Selecting a crystal from bismuth-doped crystals by its change in volume per atom

Here 15 bismuth-doped crystals are screened for a change in volume per atom of 3.4 %, within 0.1 %. The change in volume per atom of each candidate is computed separately with PET-MAD-S 1.6 in UPET 0.3.1. Earlier calculations give the distance to the site's neighbours of every candidate. These values are collected in the table below.

| candidate | crystal structure | defect | mean distance to neighbours (Å) |
|---|---|---|---|
| Si4GeSn2C5 | Pm | Bi-doped, cell of 24 atoms | 2.558 |
| NbTe2 | C2/m | Bi-doped, cell of 27 atoms | 2.920 |
| AuPtSn4 | R-3m | Bi-doped, cell of 24 atoms | 3.168 |
| RhIr3O8 | Cmmm | Bi-doped, cell of 24 atoms | 2.122 |
| AlGa2As3 | Imm2 | Bi-doped, +0.75% biaxial strain in the (001) plane, cell of 30 atoms | 2.651 |
| ZnTe | P6_422 | Bi-doped, cell of 24 atoms | 2.676 |
| RbGaSbH | P3m1 | Bi-doped, cell of 36 atoms | 2.757 |
| Ti3Sb | Pm-3n | Bi-doped, cell of 32 atoms | 2.961 |
| SnPb5Se2S4 | Cm | Bi-doped, cell of 36 atoms | 2.910 |
| TiTaNb2N4 | P3m1 | Bi-doped, cell of 32 atoms | 2.367 |
| Si3Ge3SnC | Pmm2 | Bi-doped, cell of 32 atoms | 2.650 |
| Si5Ge5Pb2 | P3m1 | Bi-doped, cell of 36 atoms | 2.642 |
| NbMoN2 | P6_3/mmc | Bi-doped, cell of 32 atoms | 2.497 |
| SnS2 | Fd-3m | Bi-doped, cell of 24 atoms | 2.777 |
| Ge2Sb2Te5 | Cm | Bi-doped, cell of 36 atoms | 3.135 |

Earlier results for bismuth-doped crystals point to a relation between distance to the site's neighbours and change in volume per atom. A larger distance to the site's neighbours mostly comes with a smaller change in volume per atom. The search is guided by this relation. The first calculation is for Bi-doped Ge2Sb2Te5. It yields a change in volume per atom of 0.6 %. Since the result is too low, Bi-doped Si5Ge5Pb2 is chosen next for its smaller distance to the site's neighbours of 2.642 Å. It yields 0.7 %. A result that is too low calls for a smaller distance to the site's neighbours. The candidate Bi-doped TiTaNb2N4 has 2.367 Å. It yields 3.4 %. The result meets the target of 3.4 % within the tolerance. This crystal is the one sought, and the search ends after three runs.